## Search over biaxial strain in the (0001) plane for the density of Ta5MoN6 (P-6m2)

At which biaxial strain in the (0001) plane does Ta5MoN6 (P-6m2) reach a density of 13.669 g/cm³, within 0.040 g/cm³? Runs with vdW-DF-C09 in SIESTA 5.4.2 answer this. Runs are possible only at -1.2, 0, +1.2 and +2.4 %.

Starting at 0 %: 14.184 g/cm³. As stretching a crystal usually lowers its density, a value that is too high calls for a step toward +1.2 %. That run gives 13.915 g/cm³.

A straight line through the last two runs reaches the target near +2.3 %. Nearest available setting +2.4 % gives 13.650 g/cm³. This result is close enough to 13.669 g/cm³, and the search ends.